The target is a maximum atomic spin moment of 3.25 μB, within 0.10 μB, among 10 crystals of space group Pmmm. We evaluate the candidates singly with SCAN in VASP 6.6.1. A relaxation with PBE precedes these calculations and fixes the structures.

Each candidate already has a calculated density of states near the Fermi level, shown in the table.

```
candidate,DOS within 0.2 eV of the Fermi level (states/eV per atom)
CoCuPt2,0.57
Ni5Pt,1.17
CoNi2Cu3,0.69
CaNiSO,0.20
MnFeCo5Pt,0.56
Ni3Pt,1.17
FeCoNiPt,0.44
MnFe2Co,0.94
MnFeNiPt,0.54
Ni3Pd,1.23
```

The search draws on earlier results for crystals of space group Pmmm, in which the maximum atomic spin moment is mostly smaller where the density of states near the Fermi level is higher. Our first calculation, on CoCuPt2, returns 2.24 μB. The value falls short, so we move to FeCoNiPt, with a lower density of states near the Fermi level of 0.44 states/eV per atom. It returns 3.22 μB. The search therefore ends with this crystal after two runs.